**Finding the strain along [0001] under uniaxial stress at which GaAlSb2 (R3m) reaches a target band gap**

For GaAlSb2 (R3m), we look for the strain along [0001] under uniaxial stress that gives a band gap of 0.90 eV within 0.02 eV. Each run is a calculation with HSE06@PBE in GPAW. The geometries entering these calculations come from an earlier relaxation with PBEsol. Runs are available at -2.25, -1.5, -0.75 and 0 % and at no other settings.

The run at -2.25 % serves as a starting point and gives 0.59 eV. An extreme setting was tried first. Its result falls short of the target, which leaves settings on one side only. Next: -0.75 %, with 0.81 eV.

The last two runs suggest, by a linear estimate, a setting of about -0.14 %. The closest one available is 0 %, and it yields 0.89 eV. The result falls within the tolerance, and the search stops after three runs.